## Determination of the biaxial strain in the (0001) plane at which ScSbTe2Se (R3m) reaches a specified mean nearest-neighbour distance

The following runs, performed with PBE+D3(BJ) in the unnamed code, seek the biaxial strain in the (0001) plane that brings the mean nearest-neighbour distance of ScSbTe2Se (R3m) to 2.8408 Å, with a tolerance of 0.0010 Å. Calculations are available only at the following settings: -3, -2, -1 and 0 %.

The first run, at 0 %, gives 2.8583 Å. So far the result is too high. It is known that stretching a crystal usually moves its atoms apart. The search therefore moves to -1 %, which yields 2.8493 Å. A straight line through the last two runs reaches the target at about -1.9 %. The nearest available setting is -2 %, which gives 2.8403 Å. The deviation from the target is within the tolerance, and the search stops here.